## Work function among films with (010) faces that contain silicon

Among 8 films with (010) faces that contain silicon, find one with a work function of 3.586 eV to within 0.050 eV. Each candidate needs its own PBE calculation in the unnamed plane-wave code.

Earlier calculations give the mean nearest-neighbour distance of each candidate. They are listed below.

```
candidate          crystal structure                     film  mean nearest-neighbour distance (Å)
SiGe2Pb(010)                      Cm                    8.4 Å                                2.523
Zr3TiRuW2Si2(010)                  –  12 Å, Ti at the surface                                2.583
ZrTiSi2(010)                       –   8 Å, Zr at the surface                                2.648
NiPdSiGe(010)                 Pmn2_1                   11.5 Å                                2.383
Ni2Pt2SiGe3(010)                   –  11 Å, Si at the surface                                2.414
ZrWSi2Ge2(010)                  Amm2                    4.8 Å                                2.573
CaZrSi2(010)                    Amm2                   10.2 Å                                2.640
Si2Ge3Sn2C(010)                   Cm                    7.8 Å                                2.235
```

Among films with (010) faces that contain silicon, a larger mean nearest-neighbour distance mostly goes with a smaller work function. We use this to choose the next candidate.

First up is Si2Ge3Sn2C(010), with a result of 4.279 eV. Too high. The next candidate should have a larger mean nearest-neighbour distance. We take Ni2Pt2SiGe3(010) (2.414 Å), which gives 4.854 eV. The result for Ni2Pt2SiGe3(010) moved away from the target, against the rule of thumb. So the mean nearest-neighbour distance is not all that counts. We carry on. A larger mean nearest-neighbour distance should bring the value down. So we try ZrTiSi2(010), at 2.648 Å. The result is 3.297 eV. Drawing a straight line through the last two results suggests a mean nearest-neighbour distance of about 2.605 Å. Next is Zr3TiRuW2Si2(010), which comes nearest with 2.583 Å. It returns 3.624 eV. So this crystal is the one sought. We stop here.